# Searching films with (001) faces that contain nitrogen for a target density of states near the Fermi level

Among 10 films with (001) faces that contain nitrogen, we search for a density of states near the Fermi level of 0.710 states/eV per atom, with a tolerance of 0.020 states/eV per atom. The density of states near the Fermi level is calculated for one candidate after another, with PBEsol in Quantum ESPRESSO.

We already have the mean nearest-neighbour distance for each candidate from earlier calculations. Here they are.

| candidate | crystal structure | film | mean nearest-neighbour distance (Å) |
|---|---|---|---|
| HfNb2CN2(001) | Immm | 4.7 Å | 2.157 |
| TiN(001) | rock salt | 10.5 Å | 2.059 |
| InN(001) | rock salt | 4.7 Å | 2.289 |
| Ti2VN3(001) | I4/mmm | 12.5 Å | 2.021 |
| Ti3CN2(001) | I4/mmm | 12.7 Å | 2.078 |
| Ti3Nb2N5(001) | Immm | 15.2 Å | 2.083 |
| ScN(001) | rock salt | 8.9 Å | 2.171 |
| Ti4VN5(001) | Immm | 7.4 Å | 2.002 |
| Zr2Ti3N5(001) | C2/m | 19.5 Å | 2.087 |
| HfTi2V2N5(001) | Immm | 22.4 Å | 2.047 |

The choice was guided by earlier results for films with (001) faces that contain nitrogen. In that group, those with a larger mean nearest-neighbour distance mostly have a lower density of states near the Fermi level.

For InN(001), the first candidate, we get 0.101 states/eV per atom.

The result is below the target. The next candidate should have a smaller mean nearest-neighbour distance. We choose HfTi2V2N5(001), at 2.047 Å. It gives 0.633 states/eV per atom.

The last two results give a linear estimate of about 2.012 Å for the mean nearest-neighbour distance. Among those left, Ti2VN3(001) is nearest, at 2.021 Å. It gives 0.525 states/eV per atom.

For Ti2VN3(001), the result went the wrong way. The rule of thumb does not hold here. The mean nearest-neighbour distance alone does not decide the result. The search goes on. Since the result is too low, we look for a smaller mean nearest-neighbour distance. Ti4VN5(001) has 2.002 Å. Its result is 0.715 states/eV per atom.

It meets the target within the tolerance. The search needed four runs to find this crystal.